Sought: a crystal among 14 crystals that contain palladium with a mean nearest-neighbour distance of 2.157 Å, to within 0.030 Å. Calculations use PBEsol in Quantum ESPRESSO 7.5, one candidate after another.

Already available for each candidate is its mean atomic mass, as follows.

| candidate | mean atomic mass (u) |
|---|---|
| Fe2CoPd (R-3m) | 69.26 |
| VPd (P4/mmm) | 78.68 |
| CaZrPd2Pb (Cmmm) | 110.27 |
| Rb2PdF6 (Fm-3m) | 43.48 |
| PdSiGe (P4/nmm) | 69.05 |
| NiPd3Pt2Si3 (Pm) | 94.71 |
| CoPd2PtSi4 (Pm) | 72.40 |
| PdGe (P6_3/mmc) | 89.53 |
| Au2PdPbO4 (I-4m2) | 96.44 |
| Al2PdO4 (spinel) | 32.05 |
| FePd6Pt (P4/mmm) | 111.18 |
| PdIr (P4/mmm) | 149.32 |
| Na2PdC2 (P-3m1) | 35.28 |
| PdSb2 (Pa-3) | 116.65 |

The choice rests on earlier results for crystals that contain palladium, in which a higher mean atomic mass mostly comes with a larger mean nearest-neighbour distance.

First up is Al2PdO4, with a result of 1.947 Å.

Since the value is too low, PdSiGe follows, with its higher mean atomic mass of 69.05 u. The result is 2.534 Å.

A linear estimate puts the target near a mean atomic mass of 45.29 u, so Rb2PdF6, the nearest remaining at 43.48 u, comes next. The result is 2.172 Å.

This crystal is the one that was looked for, so the search ends here.